Among 11 crystals that contain germanium, we looked for a crystal with a band gap of 1.675 eV, within 0.200 eV. Each candidate was calculated separately with WC in Quantum ESPRESSO 7.5. The crystal structures had been relaxed beforehand with PBEsol. The mean atomic mass of each candidate was already known and is listed below.

| candidate | mean atomic mass (u) |
|---|---|
| Tl2CdGeTe4 (I-42m) | 138 |
| HfGeO4 (P-42_1m) | 53 |
| Ni4Si3Ge (Pm) | 49 |
| Si5GeN8 (Cc) | 23 |
| PdPtIr2Si2Ge2 (Pm) | 111 |
| ZrHfGe2O8 (I-4m2) | 45 |
| Ti5Si3Ge2 (P2/m) | 47 |
| KGaGeO4 (P6_3) | 35 |
| ZrGeO4 (R-3m) | 38 |
| Si3Ge3N8 (Pm) | 30 |
| ZrTiGe2 (Pmmn) | 71 |

For crystals that contain germanium, earlier results had shown that the mean atomic mass and the band gap mostly moved in opposite directions, with a higher mean atomic mass giving a smaller band gap. We relied on this when choosing.

The search began with ZrTiGe2. Its band gap was calculated as 0.000 eV. The result was below the target, and we moved to a lower mean atomic mass with ZrGeO4 (38 u), which gave 1.683 eV. This crystal met the requirement, and no further candidates were checked.